The task is to find the biaxial strain in the (001) plane at which the band gap of La2ScAlO6 (I4/m) reaches 5.04 eV, within 0.01 eV. We answer it with HSE06 calculations in VASP 6.6.1. The geometries were taken from an earlier relaxation with r2SCAN, a method different from the one used here. Calculations are available only at 0, +1, +2 and +3 %, so the answer has to be chosen from among these settings.

Starting at 0 %, the result is 4.93 eV. We started at one end of the available settings, and the value there is too low. Only the settings on the opposite side can help, so the next run uses +1 % and yields 5.04 eV. This meets the target of 5.04 eV within the tolerance, which ends the search.